The aim was to find the biaxial strain in the (111) plane for which the Fermi velocity of ScAl3 (Cu3Au type) equals 6.85 ×10⁵ m/s to within 0.02 ×10⁵ m/s. To this end, PBEsol calculations were run with the unnamed code. For this search, computations are limited to the settings 0, +0.8, +1.6 and +2.4 %.

The search was started at 0 %. The result was 7.15 ×10⁵ m/s. A value above the target was obtained in the first run, which used a setting at one end of the range. The search is therefore continued on the one remaining side, with +1.6 %. The result is 6.84 ×10⁵ m/s. With 6.84 ×10⁵ m/s at +1.6 %, the target of 6.85 ×10⁵ m/s is met. The search required two runs. Interpolation between the runs places the exact target of 6.85 ×10⁵ m/s at about +1.548 %.